## A crystal with a chosen minimum direct gap, picked from crystals that contain selenium

Target: a minimum direct gap of 1.110 eV, within 0.030 eV. Candidates: 11 crystals that contain selenium. Each is calculated in turn with TASK in GPAW. The crystal structures come from an earlier relaxation with PBE+D3(BJ). The mean atomic mass of each candidate is already known:

| candidate | structure | mean atomic mass (u) |
|---|---|---|
| GaIn3TeSe3 | P3m1 | 97.34 |
| Sb6Te4Se3S2 | Cm | 102.80 |
| As2Se3 | C2/m | 77.35 |
| WMoSe2S2 | P3m1 | 83.64 |
| HfSe2 | Pa-3 | 112.14 |
| GaSe | R3m | 74.35 |
| WMoTeSe3 | P3m1 | 107.38 |
| Bi2Se3 | R-3m | 130.97 |
| Ge2Sn2SeS7 | P3m1 | 57.17 |
| WMoSe3S | P3m1 | 91.46 |
| ZrPtSe2S2 | C2/m | 84.73 |

For crystals that contain selenium, earlier results indicate that the minimum direct gap is mostly smaller where the mean atomic mass is higher. The search uses this to decide which candidate to try. Starting with Sb6Te4Se3S2 gives a minimum direct gap of 0.316 eV. That is too low. So the next candidate has a lower mean atomic mass: As2Se3, with 77.35 u. It gives 1.113 eV. This is the one that was looked for, with the target of 1.110 eV met.